Calculations with PBE in FLEUR are used to find the thickness of a film with (111) faces that brings the minimum direct gap of Na2S (antifluorite) to 2.462 eV, within 0.003 eV. The geometries used here had been relaxed with r2SCAN. Calculations are available only at the following settings: 3.8, 7.5, 11.3 and 15.1 Å.

Starting at 15.1 Å, the value comes out as 2.469 eV.

Because the first setting lay at the limit of the range and the value came out too high, only one side is left to search. The run at 11.3 Å gives 2.461 eV.

The result meets the target of 2.462 eV within the tolerance, so no further run is needed. The search took two runs.